The task is to find the pressure at which RuP2 (Pnnm) has a density of 6.40 g/cm³, within 0.02 g/cm³. I use PBEsol in ABINIT for the calculations. I can only run the calculations at 0, 4, 8 and 12 GPa, so the answer must be picked from these settings.

Starting at 0 GPa, I obtain 6.29 g/cm³. With the value too low, I look at what we know: pressure raises the density. This points me to 4 GPa, and that run gives 6.41 g/cm³. That is close enough to 6.40 g/cm³, and the search ends.